A Young's modulus of 232.7 GPa, to within 9.0 GPa, is sought among 10 crystals of space group Cmcm. Each candidate in turn is calculated with PET-OMat-S in UPET.

Values of the mean nearest-neighbour distance for all candidates, obtained in earlier calculations, are collected in the table below.

| candidate | mean nearest-neighbour distance (Å) |
|---|---|
| K2AgBi | 3.24 |
| TaFeO4 | 1.88 |
| Na9Ga4 | 2.97 |
| ZrV2C | 2.28 |
| ThAl4Co | 2.58 |
| MgCdCuO3 | 2.03 |
| Li2Mg | 2.92 |
| AlSb | 2.79 |
| Zr3Te2Se | 2.83 |
| ScZr3N | 2.40 |

In earlier results for crystals of space group Cmcm, a lower Young's modulus was mostly found where the mean nearest-neighbour distance was larger. This relation, limited to crystals of space group Cmcm, is used to select candidates.

The search starts with K2AgBi, which gives 21.5 GPa. That falls short, so the next candidate is ZrV2C, with a smaller mean nearest-neighbour distance of 2.28 Å. The calculation gives 271.5 GPa. A straight line through the last two results puts the target at a mean nearest-neighbour distance of about 2.43 Å. Of the candidates left, ScZr3N comes closest (2.40 Å), and it gives 133.4 GPa. The search ends here without a result. By the rule applied and the data gathered, the mean nearest-neighbour distance of the wanted crystal ought to lie between 2.28 Å and 2.40 Å. No remaining candidate has a value in this window. The closest approach was 271.5 GPa, for ZrV2C.